### Dependence of the maximum zone-centre vibration frequency of ZrS2 (P2_1/c) on the share of S replaced by Se

This section determines the share of S replaced by Se that brings the maximum zone-centre vibration frequency of ZrS2 (P2_1/c) to 236.8 cm⁻¹, to within 4.0 cm⁻¹, using GFN1-xTB as implemented in tblite. Calculations are available only at the settings 0, 62.5, 75 and 100 %.

The initial run is made at 75 % and gives 246.8 cm⁻¹. The first result exceeds the target. To learn which way the value changes, a second run is made at 0 %, and it yields 372.7 cm⁻¹. Because the last step increased the distance to the target, the direction is reversed, and the run at 100 % gives 235.6 cm⁻¹. The result at 100 %, 235.6 cm⁻¹, agrees with 236.8 cm⁻¹ within the tolerance, and the search stops after three runs.